The task is to find the pressure that gives CaZn2O3 (P3m1) a volume per atom of 14.17 Å³. The result may differ from the target by 0.07 Å³. Each run uses PET-OMat-S in UPET. Calculations are available only at 0, 3, 6 and 12 GPa.

A first calculation at 12 GPa yields 12.82 Å³. The last value was too low. It is known that pressure lowers the volume per atom. We therefore try 6 GPa. With this setting the result is 13.40 Å³. The last two runs define a straight line. That line meets the target at about −2.0 GPa. The next run is at the nearest available setting, 0 GPa, and gives 14.13 Å³. This is within the tolerance of the target. The search stops here.